The task is to find the pressure at which Ru (hcp) has a volume per atom of 13.021 Å³, to within 0.020 Å³. The volume per atom is calculated with PBEsol in GPAW 26.7.0. Only the settings 0, 2.5, 5, 7.5 and 10 GPa are available for the runs, so the answer has to be one of these.

Starting at 0 GPa, we obtain 13.295 Å³. The value so far is too high. Since pressure lowers the volume per atom, the next setting to try is 2.5 GPa, which gives 13.200 Å³.

From a straight line through the two latest points, the target should be near 7.2 GPa. At 7.5 GPa, the nearest possible setting, we get 13.023 Å³. This meets the target: at 7.5 GPa we obtain 13.023 Å³, after three runs in total.

The table below lists every run described above, in the order in which it was made.

\begin{tabular}{lr}
\hline
pressure (GPa) & volume per atom (Å³) \\
\hline
0 & 13.295 \\
2.5 & 13.200 \\
7.5 & 13.023 \\
\hline
\end{tabular}